The question for SiGeO4 (C2) is at which biaxial strain in the (001) plane its band gap reaches 4.18 eV, within 0.01 eV. We answer it with PBE calculations in Quantum ESPRESSO 7.5. Keep in mind that the calculations can only be done at 0, +1.5, +3 and +4.5 %.

First up is 0 %, giving 4.33 eV. Run one was already at the end of the range, and the value was too high. That leaves one direction to go, so the next run used +1.5 %. Result: 4.26 eV. A straight line through the last two runs reaches the target at about +3.2 %. The nearest available setting is +3 %, which gives 4.19 eV. The search ends here, since this is within the tolerance. Total: three runs.